## The electron affinity of films with (100) faces: looking for a target value

The target is an electron affinity of 2.593 eV, within 0.200 eV, among 10 films with (100) faces. Calculations with PBE in GPAW 26.7.0 were done for one candidate at a time.

Values of the band gap from earlier calculations are available for all the candidates and are listed in the table.

```
candidate       crystal structure                   film  band gap (eV)
AlGa2As3(100)                Imm2                  6.1 Å          0.359
NaLiC2(100)                  Imm2                  8.1 Å          3.635
Cs2C2SN2O(100)                  –  8 Å, O at the surface          4.121
LiBeAs(100)                P4/nmm                 11.3 Å          1.222
TiSiO4(100)                Pmn2_1                  4.2 Å          0.554
SiO2(100)                P4_12_12                 12.7 Å          2.296
MgO(100)                 P4_2/mnm                 13.9 Å          2.966
YInN2(100)                 P4/nmm                  6.9 Å          0.251
SiGe2(100)                   C2/m       18.0 Å, H-capped          0.718
ZnSnO3(100)                  C2/m                  6.3 Å          0.630
```

In earlier results for films with (100) faces, the band gap and the electron affinity mostly move in opposite directions, with a larger band gap going with a smaller electron affinity, and this guided the choice.

For the first candidate, AlGa2As3(100), the electron affinity is 4.780 eV.

Since the result is too high, I moved to SiO2(100), whose band gap is larger at 2.296 eV, and this gives 4.957 eV.

SiO2(100) gives a result further from the target, which goes against the rule of thumb and shows that the band gap is not all that counts. The search continues below. Since the result is too high, I moved to Cs2C2SN2O(100), whose band gap is larger at 4.121 eV, and this gives 1.142 eV.

Based on a straight line through the last two results, the band gap needed is about 3.427 eV. The closest remaining candidate is NaLiC2(100) (3.635 eV), giving 0.979 eV.

Contrary to the rule of thumb, NaLiC2(100) is further from the target, so other factors besides the band gap must play a part. The search continues. Since the result is too low, I moved to MgO(100), whose band gap is smaller at 2.966 eV, and this gives 2.519 eV.

As this falls within the tolerance, this crystal is the one sought, and no further crystals were examined.